Target in-plane stress of NbB2 (P6/mmm) and the corresponding biaxial strain in the (0001) plane

For NbB2 (P6/mmm), the biaxial strain in the (0001) plane that brings the in-plane stress to 6.255 GPa within 1.000 GPa was sought through calculations with optB88-vdW in CP2K 2026.2. The settings available for the runs are limited to -2.4, -1.2, +1.2 and +2.4 %.

The search was begun at +2.4 %, where 11.742 GPa was obtained.

The result up to this point was too high. This, together with the fact that more stretching needs more tensile stress, led to −1.2 % being calculated next, and −5.279 GPa was obtained.

A linear estimate from the last two runs places the target near +1.2 %. The run was made at +1.2 %, the closest setting available, and gave 6.042 GPa.

The value agrees with the target of 6.255 GPa within the tolerance, and the search was therefore stopped after three runs.